## Adjusting strain along [001] under uniaxial stress to obtain a given band gap for MgSiP2 (I-42d)

The aim is to find, by calculation with PBEsol in CP2K 2026.2, the strain along [001] under uniaxial stress for which the band gap of MgSiP2 (I-42d) equals 1.574 eV within 0.010 eV. Calculations are available at -1.6, -0.8, 0, +0.8 and +1.6 % and at no other settings.

A first calculation is made at 0 % and returns 1.466 eV.

Too low as it stands, the result leaves open which direction to take, so a second calculation follows at -0.8 %. It yields 1.414 eV.

A linear estimate from the last two results puts the target near +1.66 %. The closest setting that can be used is +1.6 %, where the result is 1.576 eV.

The run at +1.6 % gives 1.576 eV, which meets the target. In all, three runs were needed.